BP (zinc blende): adjusting share of P replaced by N to reach a set mean nearest-neighbour distance

Runs with PBEsol in VASP 6.6.1 search for the share of P replaced by N that brings the mean nearest-neighbour distance of BP (zinc blende) to 1.57 Å, within 0.02 Å. The available settings are 0, 33.3, 66.7 and 100 %, and nothing in between can be run.

A first calculation at 66.7 % returns 1.64 Å.

The value exceeds the target. To find the direction, a second run is made at 0 %. Result: 1.96 Å.

That moved away from the target. On the other side, at 100 %, the value is 1.56 Å.

That is within the tolerance of the target, so the search ends.

For exactly 1.57 Å, interpolation between runs gives about 95.8 %.